Screening crystals of three elements for a chosen value of minimum direct gap

We search 15 crystals of three elements for a minimum direct gap of 0.40 eV, within 0.10 eV, calculating one candidate at a time with LDA in GPAW 26.7.0.

We begin from the volumes per atom obtained in earlier calculations, shown for each candidate in the table that follows.

| candidate | volume per atom (Å³) |
|---|---|
| Mg2FeH6 (Fm-3m) | 6.8 |
| ZnCdTe2 (R3m) | 29.6 |
| Li2LuCl5 (I4/m) | 21.4 |
| Mo2SeS3 (P3m1) | 17.5 |
| Ba2FeI6 (Fm-3m) | 32.7 |
| B3SbAs2 (P3m1) | 14.6 |
| Mg3BN3 (P4/mmm) | 10.3 |
| HgAl2Se4 (I-4) | 24.4 |
| In4SbP3 (I-42m) | 26.6 |
| LuGaO3 (R3m) | 12.2 |
| Zn2BeS3 (P3m1) | 16.9 |
| MoSeS (P-6m2) | 18.0 |
| PbTiO3 (Amm2) | 12.0 |
| MgZnO2 (P-6m2) | 10.7 |
| AlBN2 (R3m) | 8.0 |

Earlier results for crystals of three elements show that those with a larger volume per atom mostly have a smaller minimum direct gap, and we use this to guide the choice of the next candidate.

We start with ZnCdTe2 and obtain a minimum direct gap of 0.75 eV. Since the result is above the target, we turn to a crystal with a larger volume per atom, namely Ba2FeI6 (32.7 Å³). It gives 0.39 eV. We have therefore found the crystal in question and can stop here.